**Finding the thickness of a film with (11-20) faces that gives HfSiC2 (R3m) the wanted surface energy**

Which thickness of a film with (11-20) faces gives HfSiC2 (R3m) a surface energy of 1.765 J/m², within 0.020 J/m²? Calculations with PBE in VASP settle this. We can run the calculations only at 5, 6.6, 8.3 and 9.9 Å.

Our first run uses 9.9 Å and returns 1.362 J/m². Our first run sits at an extreme setting, and its value comes out too low. Only settings on one side remain, so we try 6.6 Å next, which gives 1.515 J/m². We keep going the same way and try 5 Å, which gives 1.752 J/m². The result falls within the tolerance, and we stop after three runs.